To find which of 11 films that contain arsenic comes within 0.050 eV of an ionisation energy of 5.769 eV, I ran HSE06@PBE in GPAW 26.7.0 for one candidate at a time. Structure relaxation was done earlier, with PBEsol.

The band gap for each candidate, from earlier calculations:

| candidate | crystal structure | film | band gap (eV) |
|---|---|---|---|
| Mg2AsI(11-20) | P3m1 | 8.2 Å | 1.966 |
| Ga4Sb2AsP(010) | Cm | 4.1 Å | 1.882 |
| Al3InAs4(010) | Cm | 6.1 Å | 0.916 |
| NaMgAs(101) | P4/nmm | 11.2 Å | 1.067 |
| Zn2AsI(11-20) | P3m1 | 4.2 Å | 3.455 |
| AlAs(110) | – | 14 Å, As at the surface | 1.470 |
| Ga5As3P2(100) | Imm2 | 3.9 Å | 2.325 |
| AlIn2As3(100) | I-4m2 | 8.4 Å | 1.642 |
| AlInAsP(010) | Cc | 4.1 Å | 2.559 |
| Ga3SbAs2(010) | Imm2 | 18.6 Å | 1.138 |
| SrZnCdAs2(11-20) | P3m1 | 8.6 Å | 1.197 |

Earlier results for films that contain arsenic show that those with a larger band gap mostly have a higher ionisation energy. I used this to choose the candidates.

I started with Al3InAs4(010). Its ionisation energy comes out as 5.631 eV. The value is too low, so a larger band gap is needed. Ga3SbAs2(010), at 1.138 eV, gives 4.816 eV. Contrary to expectation from band gap, the result for Ga3SbAs2(010) lies further from the target. The search continues with another candidate. Since the value is too low, the next choice is AlInAsP(010), whose band gap is larger at 2.559 eV. The result is 5.953 eV. The linear estimate from the last two results is a band gap of about 2.329 eV. The closest remaining candidate is Ga5As3P2(100), at 2.325 eV, giving 5.768 eV. So this crystal is the one that was wanted, and no further candidates need to be checked.